The aim here is to find which of 12 crystals that contain zirconium has a mean nearest-neighbour distance of 2.4938 Å within 0.0100 Å, calculating the mean nearest-neighbour distance with rVV10 in the unnamed code for one candidate at a time. The mean atomic mass, already known for each candidate, is listed in the following table.

```
candidate,mean atomic mass (u)
ZrSi3S8 (P-3m1),36
ZrVS4 (P-3m1),45
ZrS2 (CdI2 type),52
Zr3SiS8 (P-3m1),47
ZrSiS4 (P2/m),41
ZrSi3S8 (P2/m),36
ZrSi3S8 (C2/m),36
ZrSn3Se8 (P2/m),90
Zr4Te5S3 (Cm),92
Zr2Sn2SeS7 (P3m1),60
ZrS2 (P6_3mc),52
ZrSnTe4 (P2/m),120
```

Among crystals that contain zirconium, a higher mean atomic mass has mostly gone along with a larger mean nearest-neighbour distance in earlier results, which served as a guide in this search.

The first candidate is ZrSn3Se8, whose mean nearest-neighbour distance comes out as 2.7572 Å. Since the result lies above the target, the next candidate has a lower mean atomic mass. It is ZrS2 (CdI2 type), at 52 u, and it gives 2.5883 Å. Being too high, the result leads to ZrSi3S8 (P-3m1), a candidate with a lower mean atomic mass of 36 u. Its calculation gives 2.3886 Å. The two most recent results, joined by a straight line, point to a mean atomic mass near 44 u, and ZrVS4, with 45 u the closest of those left, gives 2.4964 Å. This is the crystal the search was looking for, so no further candidates were examined.